Finding the biaxial strain in the (001) plane that gives NiPtGe2 (P2_1/m) the wanted strain normal to the plane

Using UPET 0.3.1 with PET-OMat-S, I searched for the biaxial strain in the (001) plane at which the strain normal to the plane of NiPtGe2 (P2_1/m) comes to -1.239 %, within 0.100 %. Calculations were possible at -1, -0.5, +0.5 and +1 %, and at no other settings.

At -0.5 % the result is 0.723 %. A crystal that is stretched in a plane usually gets thinner across it. Given that the value is too high, +0.5 % is the sensible next setting, and it gives -0.599 %. A straight line through the last two runs reaches the target at about +0.98 %. The nearest available setting is +1 %, which gives -1.205 %. Close enough to the target of -1.239 %. Done after three runs.

All runs described above are collected in the table below, in run order.

| strain (%) | normal strain (%) |
|---|---|
| -0.5 | 0.723 |
| 0.5 | -0.599 |
| 1 | -1.205 |